I searched for the pressure that gives YAlO3 (R32) a change in volume per atom of -4.295 %, accepting a deviation of 0.200 %. All runs used PBE with the unnamed code. Please keep in mind that only 2, 4, 6 and 8 GPa can be computed. Intermediate settings are not accessible.

At 2 GPa, the calculation gives -1.151 %. Since the starting point was an extreme setting and the result was too high, the search can only move in one direction. The next candidate is 4 GPa, and it yields -2.247 %.

Drawing a straight line through the two most recent points puts the target near 7.7 GPa, so the next run is at 8 GPa, the closest setting available, and it yields -4.285 %. The result is within the tolerance, which ends the search after three runs.